### Maximum zone-centre phonon frequency without LO shift of Ga2O3 (R-3c) as a function of biaxial strain in the (0001) plane

For Ga2O3 (R-3c), the biaxial strain in the (0001) plane is sought at which the maximum zone-centre phonon frequency without LO shift equals 698 cm⁻¹ to within 3 cm⁻¹. The runs are done with PBEsol in VASP 6.6.1. The available settings are limited to -2, -1, 0, +1 and +2 %.

The search starts at 0 %, which gives 670 cm⁻¹.

The value is below the target. To find the direction, a second run is made at -1 %, giving 683 cm⁻¹.

By a straight line through the two latest values, the target lies at about -2.2 %. At -2 %, the nearest setting, the result is 697 cm⁻¹.

This is within the tolerance. The search ends after three runs.